**Which of the films that contain potassium has the wanted electron affinity**

This search goes through 10 films that contain potassium to find one with an electron affinity of 1.70 eV, within 0.10 eV. Candidates are calculated one by one with PBEsol, using VASP. All structures had first been relaxed with PBE. The properties were then calculated with another method.

The table below lists the band gap for each candidate. These values come from earlier calculations.

| candidate | crystal structure | film | band gap (eV) |
|---|---|---|---|
| KTiS2(11-20) | R-3m | 3.7 Å | 0.24 |
| KBr(001) | rock salt | 16.8 Å | 4.09 |
| K2PtCl6(111) | Fm-3m | 17.3 Å | 1.83 |
| KClO3(100) | Pnma | 6.9 Å | 5.65 |
| KYS2(11-20) | R-3m | 8.1 Å | 2.48 |
| KBrO3(11-20) | R3m | 18.1 Å | 4.06 |
| KLaTi2O6(100) | I-42m | 11.1 Å | 2.32 |
| KAlMo2O8(10-10) | P-3m1 | 9.7 Å | 0.59 |
| K3P(0001) | P6_3/mmc | 5.1 Å | 0.28 |
| Rb2KScH6(110) | Fm-3m | 13.0 Å | 2.57 |

To decide which candidate to try, we use what is known about films that contain potassium. Earlier results show that those with a larger band gap mostly have a smaller electron affinity. The first calculation is for KBrO3(11-20) and gives 2.36 eV. The result is above the target. The next choice is a crystal with a larger band gap: KBr(001), at 4.09 eV. It gives 1.64 eV. This matches the target of 1.70 eV within the tolerance, so this crystal is the one we are looking for.